At which thickness of a film with (110) faces does the electron affinity of HfSiO4 (I4_1/amd) reach 2.543 eV, within 0.030 eV? We answer this with calculations using PBE0@PBE in GPAW. The crystal structures were relaxed beforehand with PBE. Only a fixed set of settings is available. These are 4.7, 7, 9.4 and 11.7 Å.

The first setting tried is 7 Å. It yields 2.773 eV. This value is too high. One run does not show which way to go. So we make a second run at 4.7 Å. It gives 3.051 eV. The result drifted from the target. So we turn around and run at 9.4 Å. It gives 2.610 eV. The last step went the right way but not far enough. So we go further, to 11.7 Å. It gives 2.530 eV. This result matches 2.543 eV within the tolerance. So the search is complete.